Crystals that contain oxygen with a prescribed minimum direct gap

The search covers 16 crystals that contain oxygen, with a minimum direct gap of 5.755 eV, within 0.200 eV, as the aim. One candidate at a time is calculated with revPBE+D3(BJ) in Quantum ESPRESSO. All structures used here had previously been relaxed with PBEsol. For all candidates, the mean atomic mass is known in advance:

| candidate | structure | mean atomic mass (u) |
|---|---|---|
| Li2MgPbAsPO8 | P3 | 34.2 |
| SiO2 | P3_121 | 20.0 |
| NaHO | Pbcm | 13.3 |
| Zn2Al3GaO8 | Cm | 29.2 |
| Mg4Zn3O7 | R3m | 29.0 |
| MgZnO2 | Ima2 | 30.4 |
| SiGeO4 | I4_1md | 27.5 |
| Ba2ZnO3 | C2/c | 64.7 |
| Na2Li2SeO | R-3m | 25.8 |
| SiO2 | P4_12_12 | 20.0 |
| SiGeO4 | P2_1/c | 27.5 |
| AlPO4 | P2_1 | 20.3 |
| CaZnO2 | P3m1 | 34.4 |
| Na2Li2TeO | R-3m | 33.9 |
| NaAgO | I4/mmm | 49.0 |
| SiO2 | I4_1/amd | 20.0 |

For crystals that contain oxygen, earlier results show that a higher mean atomic mass mostly goes with a smaller minimum direct gap, and this guides the choice.

1. Starting with SiO2 (I4_1/amd), the result is 6.952 eV.
2. Since the result lies above the target, the next candidate should have a higher mean atomic mass. The choice is SiGeO4 (P2_1/c) (27.5 u), giving 3.016 eV.
3. A straight line through the last two results puts the target at a mean atomic mass of about 22.3 u. Of the crystals left, AlPO4 comes nearest, at 20.3 u, and gives 5.779 eV.

With this value inside the tolerance, the search is complete after three runs.